# Tuning the volume per atom of SiSn (P-3m1) by strain along [11-20] under uniaxial stress

We seek the strain along [11-20] under uniaxial stress that brings the volume per atom of SiSn (P-3m1) to 26.57 Å³. The tolerance is 0.03 Å³. Calculations use PBEsol in VASP 6.6.1. Calculations are available only at -2, -1, 0, +1 and +2 %.

A first run at 0 % yields 26.87 Å³. Because stretching a crystal usually gives it more volume, a result that is too high points to -1 %. That setting gives 26.72 Å³.

The last two runs suggest, by a straight line, about -2.0 %. The closest setting we can use is -2 %. It yields 26.57 Å³. This value is close enough to 26.57 Å³. The search is complete after three runs.